# Finding a crystal with a chosen density among crystals of space group P1

I want to find, among 13 crystals of space group P1, one with a density of 6.12 g/cm³, within 0.10 g/cm³. I compute the candidates one after another with r2SCAN in the unnamed plane-wave code. Known beforehand is the mean atomic mass of each candidate, as listed here:

| candidate | mean atomic mass (u) |
|---|---|
| SiC | 20.05 |
| AlN | 20.49 |
| C | 12.01 |
| GaN | 41.87 |
| TiH | 24.44 |
| Ti3SiO8 | 24.97 |
| TiAl3 | 32.20 |
| H3F2 | 8.20 |
| Al2InN3 | 35.13 |
| GePS4 | 38.64 |
| HgTe | 164.09 |
| ScAl3N4 | 22.74 |
| ZnS | 48.72 |

Guide for the search: among crystals of space group P1, earlier results show that a higher mean atomic mass mostly comes with a higher density.

My first calculation is for TiAl3. It gives 3.45 g/cm³. The last value is too low. I continue with GaN, whose mean atomic mass of 41.87 u is higher, and get 6.15 g/cm³. This crystal is the one I was looking for, so the search ends here.